Finding the share of Ge replaced by Si that gives Ni2PdPtGe4 (Pm) its target volume per atom

We want the share of Ge replaced by Si at which the volume per atom of Ni2PdPtGe4 (Pm) comes to 13.95 Å³, give or take 0.06 Å³. Calculations with PBEsol in the unnamed code should tell us. Keep in mind that the calculations can only be done at 0, 25, 50, 75 and 100 %.

At 75 %, the first result is 13.62 Å³.

Too low so far. One run is not enough to know which way to go, so a second one at 50 % follows, giving 13.95 Å³.

That is inside the tolerance, so the search stops here after two runs.